Among 10 crystals of two elements, which one has a bulk modulus close to 79 GPa? We accept anything within 6 GPa. Each run is a CHGNet 0.3.0 calculation in the chgnet package.

Here is the volume per atom of each candidate. We know these from earlier calculations.

```
candidate    structure  volume per atom (Å³)
FeNi            P4/mmm                 11.19
CuAu            P4/mmm                 14.97
TiO2            rutile                 10.69
LaZn         CsCl type                 26.52
HfCd2      cubic Laves                 21.12
ScN          rock salt                 11.56
MoSi2           P6_222                 13.59
NaH          rock salt                 14.05
MgZr3       Cu3Au type                 22.56
NbSi2           P6_222                 14.76
```

We can lean on earlier results for crystals of two elements. In those, the bulk modulus is mostly lower where the volume per atom is larger. So we pick candidates with that in mind.

The first candidate is HfCd2. Its bulk modulus comes out at 136 GPa. That is too high. So we want a crystal whose volume per atom is larger. We take LaZn, with a volume per atom of 26.52 Å³. It gives 44 GPa. The value is below the target. Next comes a crystal with a smaller volume per atom: MgZr3, at 22.56 Å³. Its result is 76 GPa. That result falls inside the tolerance. The search ends here with this crystal, after three runs.